Determination of the pressure that yields a prescribed lattice parameter a in Ga3InSb4 (Amm2)

A sequence of runs with PET-OMat-S in UPET 0.3.1 is carried out to identify the pressure at which the lattice parameter a of Ga3InSb4 (Amm2) equals 4.407 Å within 0.006 Å. The settings considered here are restricted to 0, 1, 2 and 4 GPa.

A first calculation at 0 GPa gives 4.475 Å. It is known that pressure usually shortens the lattice parameters. With the current value too high, the calculation was therefore repeated at 1 GPa, which yielded 4.440 Å.

A linear estimate from the last two runs places the target near 1.9 GPa. The closest setting available is 2 GPa, and it yields 4.409 Å. With this value, the target of 4.407 Å is met within the tolerance, so the search was ended after three runs.